We want to find the pressure at which YbPd2Pb2 (I4/mmm) has a lattice parameter c of 9.94 Å, to within 0.01 Å, using r2SCAN calculations in VASP 6.6.1. Calculations are available only at the following settings: 0, 1.5, 3 and 4.5 GPa.

The search opens with a run at 0 GPa, which gives 10.08 Å. The value so far is too high. Since pressure usually shortens the lattice parameters, the next setting to try is 1.5 GPa, which gives 10.00 Å. A straight line through the last two runs reaches the target at about 2.6 GPa. The nearest available setting is 3 GPa, which gives 9.94 Å. That is close enough to the target of 9.94 Å, and the search stops.